We seek the biaxial strain in the (0001) plane at which NbMnAs2 (P-3m1) attains a maximum atomic spin moment of 2.18 μB, within 0.01 μB, using PBEsol calculations in VASP. Calculations are, however, available only at -2, -1, 0, +1 and +2 %, so the answer must be drawn from these settings alone.

The first run, at 0 %, gives 2.25 μB. The value exceeds the target. Since one run alone does not reveal the direction of change, a further calculation is performed at -1 %, yielding 2.21 μB. Taking the last two results to lie on a straight line gives an estimate of about -1.7 %, and the run is made at the nearest available setting, -2 %. It gives 2.17 μB. With the target met to within the tolerance, nothing further is required.